We screen 14 tungsten-doped crystals that contain nitrogen for a change in volume per atom of -1.19 %, with a tolerance of 0.05 %. Each calculation uses PET-OMAD-S in UPET 0.3.1 and treats a single candidate.

For each candidate, the distance to the site's neighbours is known from previous calculations. These values are shown below.

```
candidate  crystal structure                     defect  mean distance to neighbours (Å)
Hf2NbN3                P-3m1  W-doped, cell of 24 atoms                           2.2055
NbMoN2                 P-6m2  W-doped, cell of 32 atoms                           2.1612
Hf2CN                   R-3m  W-doped, cell of 28 atoms                           2.2618
TiMoN2                 P-6m2  W-doped, cell of 36 atoms                           2.1140
ZrHfCN                   R3m  W-doped, cell of 28 atoms                           2.2665
NbMo3N4                P-6m2  W-doped, cell of 32 atoms                           2.1440
Ta4Nb4CN3               P3m1  W-doped, cell of 48 atoms                           2.1429
ZrHf2TiN4               P2/m  W-doped, cell of 32 atoms                           2.2369
HfTa2NbN4              P-6m2  W-doped, cell of 32 atoms                           2.1888
TiNbCN                P4/mmm  W-doped, cell of 32 atoms                           2.1538
Hf2InN              P6_3/mmc  W-doped, cell of 32 atoms                           2.2176
Zr3NbC2N2               R-3m  W-doped, cell of 32 atoms                           2.2263
Zr2NbC2N               P-3m1  W-doped, cell of 24 atoms                           2.2317
Ti2AlN              P6_3/mmc  W-doped, cell of 32 atoms                           2.1220
```

In earlier results for tungsten-doped crystals that contain nitrogen, a larger distance to the site's neighbours usually accompanies a smaller change in volume per atom. Candidates are chosen with this in mind.

The first candidate is W-doped HfTa2NbN4. Its change in volume per atom comes out as -0.82 %.

Since the value is above the target, we try W-doped Zr3NbC2N2, with a larger distance to the site's neighbours of 2.2263 Å. This gives -0.58 %.

Contrary to the trend, W-doped Zr3NbC2N2 takes us further from the target. This shows that the distance to the site's neighbours does not decide everything. We continue. Since the value is above the target, we try W-doped ZrHfCN, with a larger distance to the site's neighbours of 2.2665 Å. This gives -1.49 %.

A linear estimate from the last two results suggests a distance to the site's neighbours near 2.2532 Å. The closest remaining candidate is W-doped Hf2CN, with 2.2618 Å. Its result is -1.17 %.

The search is complete after four runs, as this crystal meets the target within the tolerance.